Shear strain between [100] and [010] as a means of fixing the minimum direct gap of SiGe (Pmna)

The question is at which shear strain between [100] and [010] the minimum direct gap of SiGe (Pmna) comes to 0.461 eV to within 0.006 eV. It is answered by calculations with PW91 in VASP. Calculations can be carried out at the following settings only: 0, +1.5, +3 and +4.5 %.

At 0 % the first result is 0.579 eV.

The first run used an end setting of the range and its result was too high, so only settings on one side remain. The next is +3 %, which gives 0.507 eV.

On a linear estimate the target lies at about +4.9 %. Of the settings available, +4.5 % is nearest. It gives 0.460 eV.

That lies within the tolerance, and no further runs are needed.